The strain along [001] under uniaxial stress at which the transverse strain of Ga2CdS4 (spinel) reaches -1.036 %, within 0.100 %, is sought. It is determined by calculations with MACE-MPA-0+D3(BJ) in MACE 0.3.16. Calculations are available only at the settings -2.4, -1.2, +1.2 and +2.4 %.

A first calculation is made at -2.4 %, with the result 1.102 %. So far the value is too high. It is known that a crystal that is stretched in one direction usually shrinks across it, and the search is therefore moved to -1.2 %, where 0.541 % results. A linear estimate from the last two results places the target near +2.2 %. The closest setting available is +2.4 %, which yields -1.015 %. With this result inside the tolerance, the search is complete after three runs.

A complete record of the runs, arranged in the order of execution, is given in the table below.

\begin{tabular}{lr}
\hline
strain (\%) & transverse strain (\%) \\
\hline
-2.4 & 1.102 \\
-1.2 & 0.541 \\
2.4 & -1.015 \\
\hline
\end{tabular}